For TiRh2W (P4/mmm), which thickness of a film with (110) faces gives a surface energy of 2.864 J/m², within 0.010 J/m²? I find out by running PBEsol calculations in Quantum ESPRESSO. Runs are available at 3.9, 5.9, 7.9 and 9.8 Å and at no other setting.

I begin with 5.9 Å, which yields 2.841 J/m². This is too low, and one run does not tell me which way to go. So I make a second run at 7.9 Å, which gives 2.843 J/m². I keep going the same way, to 9.8 Å, since the last step was right but too short. It yields 2.869 J/m². The result lies within the tolerance, so I am done after three runs.